Using PET-MAD-S 1.6+D3(BJ) in UPET, we look for the biaxial strain in the (0001) plane that brings the volume per atom of MgZn6Se7 (R3m) to 23.04 Å³, within 0.04 Å³. We treat the settings as a discrete list: -0.8, 0, +0.8 and +1.6 %. A run at any value outside this list is not possible.

We begin at 0 %, which gives 22.80 Å³.

So far the result is too low. We know that stretching a crystal usually gives it more volume. This points us to +0.8 %, and the run there gives 23.06 Å³.

That value lies close enough to the target, 23.04 Å³, and we stop after two runs.